**Which of the crystals of two elements meets a target mean nearest-neighbour distance**

This search looks for a mean nearest-neighbour distance of 2.5999 Å, within 0.0300 Å, among 15 crystals of two elements, calculating one candidate at a time with LDA in GPAW 26.7.0. The candidates and their known mean atomic masses:

| candidate | structure | mean atomic mass (u) |
|---|---|---|
| ZnTe | zinc blende | 96 |
| Cs2Te | P6_3/mmc | 131 |
| AlB2 | P6/mmm | 16 |
| VPt | P4/mmm | 123 |
| NbSe2 | P6_3/mmc | 84 |
| PdB | Pnma | 59 |
| PtSn | NiAs type | 157 |
| ZnS | wurtzite | 49 |
| GeS | rock salt | 52 |
| MoS2 | P6_3/mmc | 53 |
| PdSi2 | fluorite | 54 |
| AlN | rock salt | 20 |
| MoC | NiAs type | 54 |
| AlSb | Pa-3 | 74 |
| Al3Mo4 | P6/mmm | 66 |

Earlier results for crystals of two elements show that a higher mean atomic mass mostly goes with a larger mean nearest-neighbour distance. This guides the choice. The first candidate is Al3Mo4, with a mean nearest-neighbour distance of 2.5291 Å. The value falls short of the target, which points to a higher mean atomic mass. AlSb, with 74 u, gives 2.6214 Å. That matches the target of 2.5999 Å, so this is the crystal sought. The search ends after two runs.